For Al4GeC2 (R3m), we search for the pressure that gives a lattice parameter a of 3.216 Å, with a tolerance of 0.003 Å. The calculations use PBE in VASP. You can pick from 0, 1.5, 3 and 6 GPa, and no other settings are possible for the runs.

We start at 0 GPa and get 3.230 Å.

We know that pressure usually shortens the lattice parameters. With the current value too high, that points towards 1.5 GPa, and the run there gives 3.216 Å. This value is close enough to the target, and we stop after two runs.